The goal is to find, among 8 crystals that contain lead, a crystal whose minimum direct gap is 1.83 eV to within 0.07 eV. The minimum direct gap was computed with LDA in SIESTA, candidate by candidate.

The table lists the mean atomic mass of each candidate, which was known beforehand:

```
candidate,structure,mean atomic mass (u)
Cs2Pb2Br3Cl3,Cm,102.6
CdPbSe2,R-3m,119.4
YTaPb2F12,C222,57.0
CdPbSe2,Cm,119.4
ZrHfPb2O6,R3m,78.0
MgPbO2,P4/nmm,65.9
Mg5PbSe3S3,Cm,55.2
Cs2CdPbBr6,Pmm2,106.5
```

The earlier results for crystals that contain lead point to a trend: a higher mean atomic mass mostly goes along with a smaller minimum direct gap. That's what guides the choice here.

Cs2Pb2Br3Cl3 comes first, at 1.93 eV.

Since the result is above the target, I picked a crystal with a higher mean atomic mass, Cs2CdPbBr6 with 106.5 u, and got 1.83 eV.

It's within the tolerance, so this is the one. Total: two runs.